This search looks for a transverse speed of sound of 2.4 km/s, within 0.1 km/s, among 12 crystals that contain tin. Each candidate is calculated in turn with PET-OMAD-S in UPET 0.3.1. The following table lists the mean nearest-neighbour distance of every candidate from earlier calculations.

| candidate | structure | mean nearest-neighbour distance (Å) |
|---|---|---|
| Si8GeSn3 | C2 | 2.4366 |
| SnPb3Te3Se | P4/mmm | 3.1041 |
| Hf2Sn2TeS7 | Cm | 2.5577 |
| Si6SnC3 | Cm | 1.9272 |
| GeSn2Pb | Pm | 2.7041 |
| SrSnO3 | cubic perovskite | 2.1975 |
| YPd2Sn | Heusler | 2.8968 |
| Si2SnN4 | P2_1/m | 1.7738 |
| Ge3Sn3N8 | P-6 | 1.8996 |
| CdSnTeSe | P4/mmm | 2.9178 |
| SiGe3Sn2 | Cm | 2.4898 |
| HfPdSn | half-Heusler | 2.7198 |

The choice of candidates follows a trend in earlier results for crystals that contain tin. There, a larger mean nearest-neighbour distance mostly comes with a lower transverse speed of sound. Hf2Sn2TeS7 is calculated first. The result is 2.0 km/s. The result undershoots. A smaller mean nearest-neighbour distance should help, so we take Si8GeSn3 (2.4366 Å). It returns 3.0 km/s. Fitting a straight line to the last two results gives a mean nearest-neighbour distance of about 2.5093 Å. Of the candidates left, SiGe3Sn2 lies closest with 2.4898 Å. The calculation returns 2.4 km/s. It matches 2.4 km/s within the tolerance. The search ends after three runs.